**Screening films with (010) faces for a wanted electron affinity**

The question here is which of 13 films with (010) faces has an electron affinity of 3.12 eV, within 0.06 eV. We calculate the electron affinity for one candidate at a time with HSE06@PBE in GPAW 26.7.0. The crystal structures had been relaxed with PBE before these calculations.

From previous calculations, we already know the band gap of every candidate. They are listed below.

```
candidate	crystal structure	film	band gap (eV)
ZnGeN2(010)	Pna2_1	13.0 Å	2.8
CaMgC4(010)	Cm	7.4 Å	4.1
Mg2ZnO3(010)	C2/m	13.6 Å	3.2
Zn3HgS4(010)	Cm	5.9 Å	3.1
ZrHfO4(010)	Pc	15.2 Å	5.2
AlGa2As3(010)	Imm2	12.2 Å	1.6
SiGeN2O(010)	Cc	8.5 Å	3.6
Cd3TeSeS(010)	Imm2	11.1 Å	1.7
LiSbSe2(010)	Cm	8.6 Å	0.8
Zn3TeSeS(010)	Cm	4.1 Å	3.5
Ga3As2P(010)	Imm2	6.0 Å	1.0
Al5GaAs4P2(010)	Cm	18.0 Å	1.7
GaAlP2(010)	Pmc2_1	20.2 Å	2.1
```

The choice is guided by a trend seen in earlier results for films with (010) faces: the ones with a larger band gap mostly have a smaller electron affinity.

Our first calculation is for CaMgC4(010). The result is 2.71 eV.

Too low, so the next candidate should have a smaller band gap. We take Mg2ZnO3(010) (3.2 eV) and get 3.31 eV.

Drawing a straight line through the last two points, the target should be near a band gap of 3.5 eV. We take Zn3TeSeS(010) (3.5 eV), the nearest one left, and get 2.97 eV.

We stopped here without a match. Going by the results so far and the rule we searched with, the crystal we want should have a band gap between 3.2 eV and 3.5 eV, but none of the untried candidates falls in that range. The closest we got was Zn3TeSeS(010), at 2.97 eV.